Locating a target maximum zone-centre phonon frequency without LO shift among crystals of four elements

One candidate at a time, the maximum zone-centre phonon frequency without LO shift of 13 crystals of four elements is calculated with r2SCAN in VASP until one lies within 10 cm⁻¹ of 415 cm⁻¹.

The table below lists the volume per atom for each candidate, taken from earlier calculations.

| candidate | volume per atom (Å³) |
|---|---|
| GaInAsP (Pmn2_1) | 24.18 |
| Be4CdSe3S2 (I-4m2) | 18.01 |
| K4CdAsP (R3m) | 37.25 |
| Y2AlInN4 (P2/m) | 12.57 |
| GaInAg2O4 (P-3m1) | 13.38 |
| CsSn2AsBr2 (P-6m2) | 33.78 |
| AlIn3As3P (P3m1) | 26.33 |
| Al2GaSb2As (P3m1) | 27.02 |
| AlGaPN (Pmc2_1) | 15.10 |
| ScCuTeO (Pmm2) | 18.37 |
| BaSnSO6 (F-43m) | 12.14 |
| Ga2InAsP2 (P3m1) | 22.92 |
| AlIn3Sb2P2 (Amm2) | 28.72 |

For crystals of four elements, earlier results point to a link: a larger volume per atom usually comes with a lower maximum zone-centre phonon frequency without LO shift. The search uses this as a guide. For CsSn2AsBr2, the first candidate, the maximum zone-centre phonon frequency without LO shift comes out as 157 cm⁻¹. Since the result is below the target, the next candidate has a smaller volume per atom. The choice is GaInAsP (24.18 Å³), which gives 353 cm⁻¹. A straight line through the last two results puts the target at a volume per atom of about 21.14 Å³. Of those left, Ga2InAsP2 comes nearest (22.92 Å³), and it gives 360 cm⁻¹. This is too low, so a crystal with a smaller volume per atom is next: Be4CdSe3S2, with 18.01 Å³. It gives 604 cm⁻¹. With the result too high, ScCuTeO is chosen for its larger volume per atom of 18.37 Å³. It yields 414 cm⁻¹. This crystal is the one the search was looking for, found after five runs.